### Looking for the biaxial strain in the (001) plane that gives PbBr2 (Cmce) the wanted mean nearest-neighbour distance

We want the mean nearest-neighbour distance of PbBr2 (Cmce) at 3.0534 Å, within 0.0006 Å, and need the biaxial strain in the (001) plane that gets us there. Method: rev-vdW-DF2, program: VASP 6.6.1. The available settings are limited to -1, -0.5, 0, +0.5 and +1 %, and the answer must be sought among these.

At 0 % the first run comes out at 3.0509 Å.

The value so far is too low. Since stretching a crystal usually moves its atoms apart, the next run uses +1 %, which gives 3.0558 Å.

A straight line through the last two runs hits the target at about +0.51 %. The nearest available setting is +0.5 %, which gives 3.0532 Å.

That matches 3.0534 Å within the tolerance. Search finished.